The target is a formation energy of -0.509 eV/atom, within 0.090 eV/atom. The candidates are 12 crystals that contain cadmium. One candidate at a time is calculated with MACE-MPA-0 in MACE. The mean nearest-neighbour distance of every candidate is known from earlier calculations. It is listed below.

| candidate | structure | mean nearest-neighbour distance (Å) |
|---|---|---|
| Cd6Sb3As | R-3m | 2.837 |
| MgCd | Pmma | 3.081 |
| Zn3Cd2O5 | Cm | 2.042 |
| Be3CdO4 | I-42m | 1.755 |
| CaLa2CdAg4 | P4/mmm | 3.214 |
| ScInCdO4 | Imma | 2.167 |
| VCdN2 | R-3m | 2.147 |
| CdTiO3 | R3c | 1.949 |
| MgZn2CdO4 | Amm2 | 2.016 |
| MnCd2Re5Ge4 | Cmmm | 2.609 |
| Zn3CdTe2SeS | Pmm2 | 2.527 |
| AlCdCuHgSe4 | I-4 | 2.506 |

For crystals that contain cadmium, the mean nearest-neighbour distance and the formation energy tend to rise together. A larger mean nearest-neighbour distance usually means a higher formation energy. The search uses this pattern.

For Zn3Cd2O5, the first candidate, the formation energy is -1.381 eV/atom. This is below the target. The next candidate should have a larger mean nearest-neighbour distance. The choice is Zn3CdTe2SeS (2.527 Å), which gives -0.572 eV/atom. This crystal meets the target of -0.509 eV/atom. The search ends here.